## Density of CdO (CsCl type) as a function of pressure

Calculations with PBEsol in VASP determine the pressure at which the density of CdO (CsCl type) comes to 9.14 g/cm³, within 0.03 g/cm³. Runs are available only at 0, 3, 6 and 12 GPa.

Starting at 0 GPa gives a value of 8.83 g/cm³. So far the value was too low. The next setting, 3 GPa, lies on the side indicated by the fact that pressure raises the density. Its result was 8.99 g/cm³.

A straight line through the last two runs reaches the target at about 5.8 GPa. The nearest available setting, 6 GPa, gives 9.15 g/cm³. This lies within the tolerance of the target, so the search ends.